The question here is at which biaxial strain in the (10-10) plane the density of Li9P2N (R-3m) reaches 1.087 g/cm³, within 0.006 g/cm³, and we answer it with PBEsol calculations in SIESTA. We're limited here, because the only settings available for a run are -3, -1.5, 0, +1.5 and +3 %.

We start at 0 %, which gives 1.146 g/cm³.

The value so far is too high, and since stretching a crystal usually lowers its density, the next setting to try is +3 %, which gives 1.088 g/cm³.

That result is within the tolerance, and the search ends.